Crystals that contain magnesium with a prescribed mean nearest-neighbour distance

Calculations with MACE-MPA-0 in MACE 0.3.16, one candidate at a time, are to find which of 12 crystals that contain magnesium has a mean nearest-neighbour distance of 2.130 Å within 0.030 Å.

The mean atomic mass of each candidate is already known and is listed below.

```
candidate    structure  mean atomic mass (u)
Mg6SnO7           R-3m                 26.90
MgAu2GeS4        I-42m                 77.39
MgZnCd2O4           P1                 47.31
CaNdMg4          F-43m                 46.92
MgCdCuO3            Cm                 41.38
MgSe          wurtzite                 51.64
Mg2Zn2CdSe5        R3m                 68.66
MgZnCu2O4           Pm                 35.10
Mg3Zn2Se5         Immm                 59.85
MgSiN2             R3m                 20.10
MgRh6P4          P-6m2                 69.61
MgHgTe2           P3m1                120.02
```

The choice is guided by earlier results for crystals that contain magnesium, in which the mean nearest-neighbour distance is mostly larger where the mean atomic mass is higher.

First, Mg3Zn2Se5 is calculated, giving 2.699 Å.

Too high. Moving to a lower mean atomic mass, the next candidate is Mg6SnO7 (26.90 u), which gives 2.149 Å.

This crystal matches the target, and the search ends here.